We look for the biaxial strain in the (001) plane that brings the density of Cu3AsSe4 (I-42m) to 5.43 g/cm³, with a tolerance of 0.01 g/cm³, using PET-OMat-S calculations in UPET. Calculations are possible at -1, 0, +1 and +2 %, but not at any setting in between.

At +2 %, the first calculation gives 5.39 g/cm³. Our value is too low. It is known that stretching a crystal usually lowers its density, so the search continues with 0 %. This gives 5.46 g/cm³. A straight line through the last two runs reaches the target at about +0.9 %. The nearest available setting is +1 %, which gives 5.43 g/cm³. As this falls within the tolerance, we stop the search, having made three runs in total.